### Picking from films with (110) faces that contain aluminium the crystal closest to a target work function

We look among 12 films with (110) faces that contain aluminium for one whose work function is 4.059 eV, to within 0.020 eV. Each candidate is calculated separately with PBE in GPAW.

From earlier calculations, the mean nearest-neighbour distance of each candidate is already known:

| candidate | crystal structure | film | mean nearest-neighbour distance (Å) |
|---|---|---|---|
| Al2Cu(110) | antifluorite | 12.3 Å | 2.508 |
| AlBAs2(110) | C2/m | 10.5 Å | 2.077 |
| Al2CoNi(110) | P4/mmm | 4.1 Å | 2.479 |
| Al3InCu2(110) | Fmm2 | 6.5 Å | 2.574 |
| Al3NiRu(110) | I4mm | 6.5 Å | 2.502 |
| AlNi(110) | – | 14 Å, Al at the surface | 2.479 |
| AlCu(110) | – | 10 Å, Al at the surface | 2.601 |
| NbMn2Al(110) | Heusler | 8.5 Å | 2.564 |
| AlFe3(110) | – | 8 Å, Fe at the surface | 2.458 |
| TiAl(110) | P4/mmm | 12.0 Å | 2.802 |
| Li3Zn2Al5(110) | – | 11 Å, Zn at the surface | 2.725 |
| Al3Co(110) | P4/mmm | 5.8 Å | 2.525 |

In earlier results for films with (110) faces that contain aluminium, mean nearest-neighbour distance and work function mostly move in opposite directions: a larger mean nearest-neighbour distance, a smaller work function. That tells us where to look.

1. First candidate: Al3Co(110). Its work function comes out at 4.450 eV.
2. Since that is too high, we pick a crystal with a larger mean nearest-neighbour distance, namely TiAl(110) at 2.802 Å. It gives 4.064 eV.

This is the crystal that was sought, with a value matching 4.059 eV.